Which biaxial strain in the (110) plane brings InBi (zinc blende) to the wanted mean nearest-neighbour distance

I searched for the biaxial strain in the (110) plane at which the mean nearest-neighbour distance of InBi (zinc blende) is 2.9329 Å, give or take 0.0020 Å, using PBE in VASP 6.6.1. Only -2.4, -1.6, -0.8 and 0 % are available as settings for these runs.

At 0 %, the first result was 2.9682 Å.

With the current value too high, and given that stretching a crystal usually moves its atoms apart, the sensible next step was -0.8 %. It produced 2.9564 Å.

Going by a straight line through the last two points, about -2.39 % should hit the target. The nearest setting, -2.4 %, gave 2.9330 Å.

This lands close enough to the target of 2.9329 Å, and the search ended after three runs.